In this exercise, we search 13 crystals of three elements for one with an effective hole mass of 1.42 mₑ, to within 0.05 mₑ. Each candidate is calculated separately with r2SCAN in VASP 6.6.1. We start from the band gap of each candidate, which earlier calculations provide. The values are collected below.

| candidate | structure | band gap (eV) |
|---|---|---|
| Sr4As2O | I4/mmm | 1.54 |
| KSn2Br5 | I4/mcm | 2.60 |
| GaSb3As4 | R3m | 0.30 |
| Mg4As2S | P-6m2 | 1.07 |
| Al5As4P | Cm | 1.79 |
| Cu2HgBr4 | I-42m | 0.33 |
| Al2GeSe | I-42d | 1.54 |
| MgZn3O4 | Pmc2_1 | 1.77 |
| SrCaSi | Pnma | 0.68 |
| YNbO4 | P-4m2 | 2.08 |
| In3AsP2 | Pmn2_1 | 0.61 |
| CsSnBr3 | Pnma | 2.80 |
| In2BN3 | P3m1 | 0.51 |

For crystals of three elements, a larger band gap mostly goes with a larger effective hole mass, according to earlier results. This helps us decide which candidate to try.

Starting with GaSb3As4, we get an effective hole mass of 0.25 mₑ.

That is too low, so the next candidate should have a larger band gap: KSn2Br5, with 2.60 eV. It gives 1.46 mₑ.

The result is within the tolerance, and this crystal is the one the search was after.